**Matching a wanted defect formation energy within tin vacancies**

Which of these 10 tin vacancies has a defect formation energy of 3.3 eV, within 0.4 eV? We calculate the defect formation energy one candidate at a time with PBEsol in VASP 6.6.1.

Earlier calculations give the outward shift of the neighbours of each candidate. The table below lists them.

```json
[
  {"candidate": "ZnSnN2", "crystal structure": "R3m", "defect": "Sn vacancy, cell of 27 atoms", "mean outward shift of neighbours (Å)": 0.18},
  {"candidate": "Sc2Ni2Sn", "crystal structure": "P4/mbm", "defect": "Sn vacancy, cell of 29 atoms", "mean outward shift of neighbours (Å)": 0.01},
  {"candidate": "Zr6AlSn", "crystal structure": "Pm-3", "defect": "Sn vacancy, cell of 31 atoms", "mean outward shift of neighbours (Å)": -0.02},
  {"candidate": "TiSn3O8", "crystal structure": "Cmmm", "defect": "Sn vacancy (site 2 of 2), cell of 23 atoms", "mean outward shift of neighbours (Å)": 0.15},
  {"candidate": "Si2SnO6", "crystal structure": "C2/c", "defect": "Sn vacancy, cell of 35 atoms", "mean outward shift of neighbours (Å)": 0.04},
  {"candidate": "GeSnO4", "crystal structure": "Pmn2_1", "defect": "Sn vacancy, cell of 23 atoms", "mean outward shift of neighbours (Å)": 0.04},
  {"candidate": "Li2SnN2", "crystal structure": "P-3m1", "defect": "Sn vacancy, cell of 29 atoms", "mean outward shift of neighbours (Å)": 0.24},
  {"candidate": "Si7Sn", "crystal structure": "Amm2", "defect": "Sn vacancy, cell of 31 atoms", "mean outward shift of neighbours (Å)": -0.38},
  {"candidate": "MnAuSn", "crystal structure": "half-Heusler", "defect": "Sn vacancy, cell of 23 atoms", "mean outward shift of neighbours (Å)": -0.03},
  {"candidate": "SnPb2Se3", "crystal structure": "P-3m1", "defect": "Sn vacancy, cell of 23 atoms", "mean outward shift of neighbours (Å)": 0.00}
]
```

In earlier results for tin vacancies, the defect formation energy was mostly higher where the outward shift of the neighbours was larger. This tells us which candidate to try next. We start with the Sn vacancy in MnAuSn: 2.8 eV. Below the target, so a larger outward shift of the neighbours is next: the Sn vacancy in SnPb2Se3 with 0.00 Å. Result: 1.6 eV. The Sn vacancy in SnPb2Se3 broke the pattern and moved away from the target. Outward shift of the neighbours is only a guide, and we continue the search. Since that is too low, we choose the Sn vacancy in GeSnO4, with a larger outward shift of the neighbours of 0.04 Å, and obtain 11.6 eV. A linear estimate through the last two points suggests an outward shift of the neighbours near 0.01 Å. The Sn vacancy in Sc2Ni2Sn, with 0.01 Å, is the nearest candidate left, and it gives 3.1 eV. The search stops with this crystal, since it is the one we were looking for.